# Which of the crystals of space group P2_1/c has the effective hole mass I was after

I searched 14 crystals of space group P2_1/c for an effective hole mass of 1.84 mₑ, with a tolerance of 0.07 mₑ, calculating one candidate at a time with PBE in VASP 6.6.1.

Earlier calculations give the minimum direct gap of each candidate, listed in the table below.

```
candidate  minimum direct gap (eV)
Pb2Bi2O5                       2.3
ZnGeN2                         1.5
LaAgTeS                        0.7
HfGeO4                         2.4
Na2ZnTe2                       1.7
HfO2                           4.1
NbAlO4                         2.2
SnPTe3                         0.6
HfSnO4                         2.4
TaNO                           2.2
SiPSe3                         1.4
CaMgTe4                        1.5
HfSiO4                         3.1
NaSb                           0.6
```

I chose the next candidate using a trend from earlier results: for crystals of space group P2_1/c, a larger minimum direct gap mostly means a larger effective hole mass. First I calculated NaSb and got 0.62 mₑ. The value is too low, so HfGeO4 is tried next for its larger minimum direct gap of 2.4 eV. It gives 1.87 mₑ. So this is the crystal I was looking for.